Locating a wanted density among crystals that contain molybdenum

This section seeks, among 11 crystals that contain molybdenum, a crystal whose density equals 9.3 g/cm³ to within 0.3 g/cm³, with each candidate calculated in turn using PET-MAD-S 1.6 as implemented in UPET.

The table below lists the candidates together with their mean atomic mass, which is already known.

| candidate | mean atomic mass (u) |
|---|---|
| Ru2Mo2As3C (P3m1) | 78.9 |
| Ti2WMoSi4 (Pmm2) | 61.0 |
| AgMo6S8 (R-3) | 62.7 |
| WMo3 (P2/m) | 117.9 |
| Mg2MoN2F (P-6m2) | 31.9 |
| WMo3N4 (P-3m1) | 66.0 |
| HfMoO5 (Cm) | 50.6 |
| Zr2TiMoN4 (P2/m) | 47.8 |
| WMo2N3 (C2/m) | 69.6 |
| MoSiGe (I4mm) | 65.6 |
| Mn3Pt2Mo3 (P-6m2) | 105.4 |

For crystals that contain molybdenum, earlier results indicate that a higher mean atomic mass mostly comes with a higher density. This relation is used to direct the search.

For the first candidate, Zr2TiMoN4, the result is 7.3 g/cm³. Because the value is below the target, MoSiGe is tried next, since its mean atomic mass of 65.6 u is higher. It returns 7.7 g/cm³. With the value too low, the next choice is Ru2Mo2As3C, which has a higher mean atomic mass of 78.9 u and gives 9.4 g/cm³. The search therefore ends with this crystal, which matches the target of 9.3 g/cm³ after three runs.